Matching the effective hole mass of CdSe (zinc blende) to a goal through the share of Cd replaced by Mg

The question here is at which share of Cd replaced by Mg the effective hole mass of CdSe (zinc blende) reaches 0.280 mₑ, within 0.020 mₑ. We answer it with r2SCAN calculations in the unnamed code. The available settings are limited to 0, 25, 50, 75 and 100 %.

Our first try is at 100 %, which gives 0.571 mₑ. The first run already used a setting at one end of the range, and its result came out too high. That leaves only the settings on one side, so the next run uses 50 %, which gives 0.420 mₑ.

A linear estimate from the last two runs points to about 4 %. The nearest setting we can use is 0 %, and it gives 0.232 mₑ. Since the runs at 0 % and 50 % bracket the target, the next run is at 25 %, in between. The result is 0.332 mₑ. Neither 0 % nor 25 %, which are neighbours among the settings, gives a result within the tolerance, although the target of 0.280 mₑ lies between their results. The closest is 0 %, with 0.232 mₑ. A straight line between the two points reaches the target at about 12 %.

The table below lists all the runs described above, in the order in which they were made.

```
share replaced (%)  hole mass (mₑ)
100                          0.571
50                           0.420
0                            0.232
25                           0.332
```